The task: find the strain along [0001] under uniaxial stress at which InAlN2 (P3m1) has a band gap of 0.99 eV, give or take 0.01 eV. Calculations with PBE, run in Quantum ESPRESSO, will answer it. You cannot pick any value you like here. Runs are possible at -1, 0, +1 and +2 %, and at no other settings.

Starting at +1 %, the result is 0.83 eV.

Since the result is too low and a single run cannot show the direction, we try -1 % next, which gives 0.99 eV. Here the result matches the target of 0.99 eV within the tolerance, and the search ends.